### Density of ScAl3 (Cu3Au type) as a function of pressure

Calculations with r2SCAN in GPAW 26.7.0 were used to determine the pressure at which the density of ScAl3 (Cu3Au type) reaches 3.28 g/cm³, within 0.02 g/cm³. No settings other than 0, 4, 8 and 12 GPa were considered in the calculations.

First, a run at 4 GPa is performed, giving 3.18 g/cm³. The next run used 8 GPa, which gave 3.29 g/cm³. This setting was chosen on the side indicated by physics, since pressure raises the density and the preceding value was too low. The deviation from the target is within the tolerance. The search was therefore closed. From an interpolation between the runs, exactly 3.28 g/cm³ is expected at about 7.64 GPa.